The aim was to find, among 15 films with (010) faces, a crystal whose work function equals 4.89 eV to within 0.08 eV. Each candidate was calculated in turn using PBEsol in GPAW 26.7.0. For reference, the previously calculated mean nearest-neighbour distance of each candidate is given in the table.

| candidate | crystal structure | film | mean nearest-neighbour distance (Å) |
|---|---|---|---|
| TiSi2(010) | Fddd | 8.2 Å | 2.496 |
| Zn3CdS4(010) | Amm2 | 14.0 Å | 2.280 |
| TiSiGe(010) | Fdd2 | 10.8 Å | 2.575 |
| AlRu3(010) | Immm | 4.3 Å | 2.539 |
| MoSiGe(010) | Fdd2 | 6.6 Å | 2.526 |
| Al2CoPt(010) | Pmc2_1 | 10.3 Å | 2.415 |
| TaNbAs2(010) | Imm2 | 6.9 Å | 2.543 |
| SrCaCdPt2(010) | Imm2 | 11.7 Å | 2.772 |
| TiSe(010) | Pnma | 3.4 Å | 2.540 |
| AlB3As2P2(010) | Cm | 5.1 Å | 2.019 |
| VWSi4(010) | Cmmm | 3.9 Å | 2.473 |
| CdCoF4(010) | Cmmm | 13.9 Å | 2.061 |
| MnMo(010) | Cmmm | 4.2 Å | 2.457 |
| Ca2GaSn(010) | Amm2 | 4.5 Å | 2.834 |
| TiNbSi4(010) | Amm2 | 5.3 Å | 2.489 |

Earlier data for films with (010) faces suggest that the mean nearest-neighbour distance and the work function vary in opposite directions: where the mean nearest-neighbour distance is larger, the work function is mostly smaller. The choice of candidates followed this pattern.

We began with AlB3As2P2(010), for which the work function was calculated to be 5.26 eV. Since the value was too high, CdCoF4(010) was calculated next, its mean nearest-neighbour distance of 2.061 Å being larger. The result was 5.32 eV. Against expectation, CdCoF4(010) took the value further from the target. The mean nearest-neighbour distance therefore does not determine the outcome on its own, and the search proceeded. With the result above the target, the search moved to Zn3CdS4(010), whose mean nearest-neighbour distance is larger at 2.280 Å, and obtained 4.90 eV. As the value lies within the tolerance, this is the crystal sought, found after three runs.